# A search over biaxial strain in the (0001) plane for a chosen mean nearest-neighbour distance of GaN (wurtzite)

Calculations with Tersoff in LAMMPS 22 Jul 2025 were used to determine at which biaxial strain in the (0001) plane the mean nearest-neighbour distance of GaN (wurtzite) came to 1.939 Å, within 0.001 Å. Only the settings -1.6, -0.8, 0, +0.8 and +1.6 % were available for the runs.

Starting at 0 %, the first result was 1.948 Å.

At this stage the result was too high. It is known that stretching a crystal usually moves its atoms apart, so the search moved to -0.8 %. There the value was 1.939 Å.

This was within the tolerance, and the search ended there.